Here are 8 crystals of two elements. We want one whose transverse speed of sound comes to 3.46 km/s, within 0.10 km/s. Candidates are calculated one after another with HSE06 in VASP. For each candidate, the volume per atom comes from earlier calculations. They are listed below.

| candidate | structure | volume per atom (Å³) |
|---|---|---|
| TiO2 | Fd-3m | 23.98 |
| SrO | P6_3/mmc | 20.35 |
| SrO | rock salt | 17.23 |
| MgSe | zinc blende | 26.25 |
| Au2Se | Pn-3m | 28.71 |
| SrO | zinc blende | 21.84 |
| Ag2Se | Pn-3m | 30.85 |
| SiSn | P6_3mc | 27.01 |

Among crystals of two elements, a larger volume per atom usually goes with a lower transverse speed of sound. The search uses this as a guide.

Starting with Ag2Se, we get 0.47 km/s. That is too low, so the next candidate should have a smaller volume per atom. The choice is SrO (P6_3/mmc), whose volume per atom is 20.35 Å³. It gives 2.55 km/s. The result is too low. The next pick is SrO (rock salt), with a smaller volume per atom of 17.23 Å³. It returns 3.44 km/s. The result falls within the tolerance. This is the crystal the search set out to find.